At which strain along [100] under uniaxial stress does the volume per atom of Ni3Cu3Sn2 (Pm) reach 13.15 Å³, to within 0.01 Å³? Calculations with PET-MAD-S 1.6 in UPET 0.3.1 are used to find out. The choice of settings is limited to -2, -1, 0, +1 and +2 %, and no further values can be calculated.

The first run, at 0 %, gives 13.18 Å³.
The current value is too high. It is known that stretching a crystal usually gives it more volume, so the appropriate next step is -2 %, for which the value is 13.10 Å³.
A straight line through the last two runs reaches the target at about -0.7 %. The nearest available setting is -1 %, which gives 13.14 Å³.
That is close enough to the target to count, and the search ends here.